## Tuning the mean nearest-neighbour distance of Ba2Na2H3F3 (P-4m2) by pressure

The aim is to find the pressure at which the mean nearest-neighbour distance of Ba2Na2H3F3 (P-4m2) reaches 2.174 Å, within 0.007 Å. This is determined from PBEsol calculations in GPAW. Only the following settings can be computed: 0, 3, 6 and 12 GPa.

The initial run is at 0 GPa. It gives 2.253 Å. The next run uses 6 GPa and gives 2.174 Å. It was chosen because the value so far is too high and pressure usually brings the atoms closer together. This meets the target: at 6 GPa, the result is 2.174 Å, after two runs in total.